Calculations with PBEsol+DMFT in w2dynamics 1.1.5 on the bands of Quantum ESPRESSO 7.5, made one candidate at a time, are used to find which of 11 crystals that contain oxygen reaches a maximum lasting d-shell moment of 1.65 μB, within 0.07 μB. The structures used here come from an earlier relaxation with r2SCAN, a different method from the one used for the values. The DMFT results are for the paramagnetic state at 600 K.

Earlier calculations already give the maximum instantaneous d-shell moment of each candidate, as the table below shows.

```
candidate,structure,max. instantaneous moment of a d shell (μB)
Ba2WMoO6,Fm-3m,2.3
NiCuO2,R-3m,1.7
TiWSi2O8,Imm2,1.4
CuGeO3,R-3,1.0
NiCuO2,I4_122,1.9
TiIrO3,R3c,1.4
NbO2,fluorite,1.5
Ca3HfMoO7,I4mm,1.9
Ba2Fe2Se2Br2O,I4/mmm,3.9
SrNi2O6,P-31m,1.3
La2CuO4,I4/mmm,0.7
```

Looking at earlier results for crystals that contain oxygen, a larger maximum instantaneous d-shell moment generally comes with a larger maximum lasting d-shell moment. This trend, limited to crystals that contain oxygen, shapes the search.

For NiCuO2 (R-3m), the first crystal calculated, the maximum lasting d-shell moment is 1.40 μB. Since the value is below the target, a crystal with a larger maximum instantaneous d-shell moment comes next. Ca3HfMoO7, whose maximum instantaneous d-shell moment is 1.9 μB, yields 1.00 μB. Contrary to the rule of thumb, Ca3HfMoO7 takes us further from the target, a reminder that the maximum instantaneous d-shell moment is not the whole story. We carry on. To bring the value up, the next choice has a larger maximum instantaneous d-shell moment: Ba2WMoO6, at 2.3 μB, giving 1.68 μB. This crystal is the one the search set out to find.